### Finding the strain along [0001] under uniaxial stress that gives ScAl2N3 (P3m1) the wanted volume per atom

This search concerns ScAl2N3 (P3m1). We want the strain along [0001] under uniaxial stress at which its volume per atom is 11.829 Å³, within 0.010 Å³. All runs use PBEsol in Quantum ESPRESSO 7.5. The available settings are 0, +1, +2 and +3 %. No other values can be used.

At +1 %, the first run gives 11.761 Å³. The current value is too low. Because stretching a crystal usually gives it more volume, the next setting is +3 %. This run gives 11.903 Å³. We draw a straight line through the last two results. It meets the target at about +2.0 %. We run at +2 %, the closest setting we have, and get 11.830 Å³. This is within the tolerance, so the search ends.